Here we have 11 crystals of space group P4/nmm, and we want the one whose c-axis lattice thermal conductivity at 300 K is 0.9 W/(m K), give or take 0.1 W/(m K). The c-axis lattice thermal conductivity at 300 K of each candidate gets calculated with PET-MAD-S 1.6 in UPET 0.3.1, one after the other. What we have to start with is the mean atomic mass of each one:

```
candidate  mean atomic mass (u)
KLiSe                        42
CsNaS                        63
RbCaSb                       82
LaSF                         63
RbCaAs                       67
KMgBi                        91
RbNaS                        47
LaClO                        63
CaHgF4                       53
NaMgAs                       41
KMgP                         31
```

Earlier results for crystals of space group P4/nmm show that those with a higher mean atomic mass mostly have a lower c-axis lattice thermal conductivity at 300 K, so we use that to choose.

1. The search opens with KLiSe, with a c-axis lattice thermal conductivity at 300 K of 2.1 W/(m K).
2. The result exceeds the target, and the search turns to a higher mean atomic mass. The choice is RbCaAs, at 67 u, which yields 0.9 W/(m K).

That matches 0.9 W/(m K), so the search ends here after two runs.